The aim is to find the biaxial strain in the (0001) plane for which MoSe2 (P6_3/mmc) has an in-plane stress of -7.1 GPa, with a tolerance of 0.6 GPa. Each run is a calculation with PET-OMat-S+D3(BJ) in UPET 0.3.1. Calculations are available only at the following settings: -3, -1.5, +1.5 and +3 %.

At -1.5 %, the first run gives -3.2 GPa.

Given that the value is too high and that more stretching needs more tensile stress, the appropriate next setting is -3 %. It yields -6.9 GPa. This meets the target within the tolerance. In total the search took two runs.